**Finding the strain along [010] under uniaxial stress that gives WTeS (Pm) a chosen volume per atom**

This search looks for the strain along [010] under uniaxial stress that gives WTeS (Pm) a volume per atom of 21.11 Å³, to within 0.01 Å³. Each run is a PBE+D3(BJ) calculation in VASP 6.6.1. The possible settings are -3, -2, -1 and 0 %. Values between them were not calculated.

The search starts at -2 %. This gives 21.19 Å³. So far the value was too high. The search moved to -3 % because stretching a crystal usually gives it more volume. This run gave 21.12 Å³. The result lies within the tolerance. No further runs were needed.